For VCo3N (Pm-3m), the aim is to find the biaxial strain in the (001) plane at which the density becomes 7.566 g/cm³, within 0.007 g/cm³. This was done with PBE, using Quantum ESPRESSO 7.5. I should say that runs are possible at 0, +0.5, +1 and +1.5 % and at nothing in between.

The first run was at 0 %, with a result of 7.611 g/cm³.

Up to now the value is too high. It is known that stretching a crystal usually lowers its density. Following that, the search moves on to +0.5 %, where the result is 7.562 g/cm³.

That meets the target within the tolerance, so there was no need to go further. In all, the search used two runs.

An interpolation between the runs suggests that exactly 7.566 g/cm³ would be reached near +0.459 %.